# Selection of a crystal by defect formation energy from point defects in crystals that contain manganese

Which of 14 point defects in crystals that contain manganese comes to a defect formation energy of 2.433 eV, within 0.300 eV, was determined through successive PBE calculations in Quantum ESPRESSO 7.5, one candidate per run. The outward shift of the neighbours of each candidate is known from earlier calculations and is listed in the following table.

| candidate | crystal structure | defect | mean outward shift of neighbours (Å) |
|---|---|---|---|
| MnSiO4 | Cmmm | O vacancy (next to 1 Mn and 2 Si), cell of 35 atoms | 0.19 |
| V2Mn2O7 | C2/m | O vacancy (4-fold site), cell of 32 atoms | 0.24 |
| Mg2Mn2N | P4/mmm | Mn vacancy (10-fold site), cell of 29 atoms | 0.05 |
| Mn3Zn2O8 | P6_3mc | O vacancy (next to 3 Mn and 1 Zn), cell of 25 atoms | 0.17 |
| Mn2FeIr | Heusler | Ir-on-Mn antisite, cell of 32 atoms | 0.03 |
| MnPt | P4/mmm | Mn vacancy, cell of 31 atoms | -0.02 |
| Sr2MnO4 | I4/mmm | Mn vacancy, cell of 27 atoms | 0.20 |
| Mn2In2O7 | Fd-3m | O vacancy (2-fold site), cell of 43 atoms | 0.00 |
| Nb2MnCoSb2 | R3m | Mn-on-Co antisite, cell of 24 atoms | -0.02 |
| CaMnSi | P4/nmm | Si-on-Mn antisite, cell of 24 atoms | 0.16 |
| MnNi3 | Cu3Au type | Mn vacancy, cell of 31 atoms | -0.04 |
| MnCoNiSn | F-43m | Sn-on-Co antisite, cell of 32 atoms | 0.15 |
| MnPd | P4/mmm | Mn-on-Pd antisite, cell of 32 atoms | -0.01 |
| Li2MgMn3O8 | R-3m | Mn vacancy, cell of 27 atoms | 0.18 |

For point defects in crystals that contain manganese, earlier calculations indicate that the defect formation energy is mostly higher where the outward shift of the neighbours is larger. The search made use of this. A calculation for the Ir-on-Mn antisite in Mn2FeIr, the first candidate, yields 0.663 eV. The value being too low, the search turns to the Mn vacancy in Mg2Mn2N, which has a larger outward shift of the neighbours (0.05 Å). Its calculated value is 1.455 eV. As the value is below the target, the Sn-on-Co antisite in MnCoNiSn is chosen next for its larger outward shift of the neighbours of 0.15 Å, and it gives 2.500 eV. Its result meets the target of 2.433 eV within the tolerance, which identifies it as the crystal sought.